The aim is to find which of 13 crystals of space group R3m has a mean nearest-neighbour distance of 2.0171 Å, within 0.0300 Å. The mean nearest-neighbour distance is calculated with LDA in SIESTA 5.4.2, one candidate at a time.

Known values of the mean atomic mass for the candidates:

```
candidate	mean atomic mass (u)
AlCuO2	30.63
Zr2Si3GeC4	38.74
Cd2TeSe	107.85
In2TeSe	109.05
MgZn3HgS5	58.13
MoO2	42.65
MgSnO2	43.75
Hg5Se2S3	125.71
NbTeS	84.19
Zr2AuIrSn2	134.84
SbAsTe2S	96.79
GePb2C2	102.21
InCdAsS	83.55
```

Among crystals of space group R3m, a higher mean atomic mass has mostly gone with a larger mean nearest-neighbour distance in earlier results. The search uses this as a guide. The first candidate is Cd2TeSe, with a mean nearest-neighbour distance of 2.6558 Å. The result is too high. Next is Zr2Si3GeC4, whose mean atomic mass is lower (38.74 u), giving 1.9979 Å. Zr2Si3GeC4 meets the target with 1.9979 Å, after two runs.